Using LDA in CP2K, the mean nearest-neighbour distance is calculated for one candidate after another, in order to find which of 10 crystals that contain indium reaches 1.883 Å within 0.020 Å.

The table below lists the mean atomic mass of each candidate, which is already known.

```
candidate    structure  mean atomic mass (u)
AlInAsP         Pmn2_1                  61.9
Ga5In3As8           Cm                  80.8
In2SbP            R-3m                  95.6
In2GeSb2Te7       P3m1                 119.9
AlInSbP           Pmm2                  73.6
AlGaIn2P4           Pm                  56.3
AlInCu2O4         R-3m                  41.6
AgInTe2           P3m1                 119.5
GaInS2          P4/mmm                  62.2
AlGaInSb3         P3m1                  96.1
```

Since earlier results for crystals that contain indium show that a higher mean atomic mass mostly accompanies a larger mean nearest-neighbour distance, this relation serves as a guide in choosing among the candidates.

For In2SbP, the first candidate, the calculation gives 2.795 Å. The value is too high. Taking AlInCu2O4 next, whose mean atomic mass is 41.6 u and thus lower, gives 1.883 Å. This lies within the tolerance, and the crystal is accordingly the one sought.